Screening films that contain phosphorus by work function

We search 11 films that contain phosphorus for one with a work function of 4.55 eV within 0.04 eV, calculating the work function with PBEsol in VASP 6.6.1 for one candidate at a time. Earlier calculations report the mean nearest-neighbour distance of all candidates, and the table below summarises these values.

| candidate | crystal structure | film | mean nearest-neighbour distance (Å) |
|---|---|---|---|
| B3PN2(11-20) | P3m1 | 4.1 Å | 1.564 |
| Ni2P(10-10) | P-62m | 10.1 Å | 2.202 |
| Ru2P(111) | antifluorite | 12.7 Å | 2.360 |
| SnP3(10-11) | R-3m | 16.3 Å | 2.325 |
| Al2Ga3Sb4P(100) | Imm2 | 6.4 Å | 2.567 |
| TiMoP2(010) | Imm2 | 8.2 Å | 2.404 |
| BaMn2P2(101) | I4/mmm | 3.6 Å | 2.406 |
| ZrRuP(010) | Pnma | 5.8 Å | 2.450 |
| MoP2(010) | Cmc2_1 | 16.7 Å | 2.265 |
| Sr2SnSbP2(100) | – | 9 Å, Sb at the surface | 2.637 |
| Rh2P(111) | antifluorite | 12.7 Å | 2.363 |

In earlier results for films that contain phosphorus, the work function is mostly smaller where the mean nearest-neighbour distance is larger. This guides which candidate we examine next.

1. A first calculation for B3PN2(11-20) gives 5.28 eV.
2. This is too high, so we turn to a crystal with a larger mean nearest-neighbour distance: Ni2P(10-10), with 2.202 Å, gives 5.05 eV.
3. The value exceeds the target, and we choose ZrRuP(010), whose mean nearest-neighbour distance is larger at 2.450 Å. It gives 4.13 eV.
4. The straight line through the last two results meets the target at a mean nearest-neighbour distance of about 2.337 Å, so SnP3(10-11), with 2.325 Å, comes next. It gives 4.54 eV.

This crystal meets the requirement, and no further candidates need checking.